We search for the pressure that brings the density of TaNb2N3 (Immm) to 10.82 g/cm³, allowing 0.01 g/cm³, using PBEsol in VASP. Only the settings 0, 1.5, 3 and 6 GPa can be computed, and the search is restricted to them.

Starting from 0 GPa, the calculation returns 10.77 g/cm³. Setting 1.5 GPa is tried next and gives 10.81 g/cm³. The choice follows from the last result being too low, since pressure raises the density. This is within the tolerance, so the search stops here.